Here there are 14 crystals that contain barium, and the goal is the one whose formation energy comes to -1.62 eV/atom, within 0.10 eV/atom. Each candidate is calculated separately with PBEsol, using GPAW 26.7.0.

Each candidate's volume per atom is already known from earlier calculations, and the table below lists them:

| candidate | volume per atom (Å³) |
|---|---|
| BaScGa8 (C2/m) | 20.1 |
| BaTiSe3 (P3m1) | 26.2 |
| Ba2Ag2SeC (P-6m2) | 24.2 |
| BaP2C (R-3m) | 33.5 |
| BaAg2S2 (P-3m1) | 23.0 |
| Ba2Hf2P3F3 (P-6m2) | 21.9 |
| Ba2BiSbO6 (R-3) | 15.6 |
| Ba2CaIrO6 (Fm-3m) | 14.4 |
| Ba3HfTi2O9 (P4mm) | 13.3 |
| BaSrTiSnO6 (P4/mmm) | 13.0 |
| BaZrPI (R3m) | 28.1 |
| Ba2ZrPbO6 (P4/mmm) | 15.1 |
| BaSiO3 (cubic perovskite) | 10.9 |
| Ba2TaAsO6 (Fm-3m) | 14.1 |

We lean on earlier results for crystals that contain barium here, which show that those with a larger volume per atom mostly also have a higher formation energy.

Beginning with BaScGa8, we get a formation energy of -0.36 eV/atom. We're above the target, so we pick BaSiO3, whose volume per atom of 10.9 Å³ is smaller. That gives -2.61 eV/atom. Following a straight line through the last two results lands at a volume per atom near 14.9 Å³. Ba2ZrPbO6, at 15.1 Å³, is the nearest remaining match, and it gives -2.58 eV/atom. The value is too low. The next choice is therefore Ba2BiSbO6, which has a larger volume per atom of 15.6 Å³, and its result is -2.11 eV/atom. So here is where the search ends up. Going by the results so far and the rule we used to steer it, the crystal we want should have its volume per atom somewhere between 15.6 Å³ and 20.1 Å³, but none of the untried candidates falls in that window. After four runs, the closest we got was the value of Ba2BiSbO6, at -2.11 eV/atom.